**Strain normal to the plane of GaInN2 (P3m1) as a function of biaxial strain in the (0001) plane**

This record follows a search for the biaxial strain in the (0001) plane that brings the strain normal to the plane of GaInN2 (P3m1) to 0.932 %, within 0.090 %. All runs used r2SCAN in VASP. Keep in mind that runs exist for -1.5, -0.75, +0.75 and +1.5 % only.

We start at +1.5 %, which gives -0.890 %. The value so far is too low. Since a crystal that is stretched in a plane usually gets thinner across it, the next run moves to -0.75 %, which gives 0.447 %. The last two runs, joined by a straight line, point to about -1.57 %. The nearest available setting is -1.5 %. It gives 0.899 %. This meets the target within the tolerance. In total the search took three runs.

Here are all the runs from this section, in the order they were made.

<table>
<tr><th>strain (%)</th><th>normal strain (%)</th></tr>
<tr><td>1.5</td><td>-0.890</td></tr>
<tr><td>-0.75</td><td>0.447</td></tr>
<tr><td>-1.5</td><td>0.899</td></tr>
</table>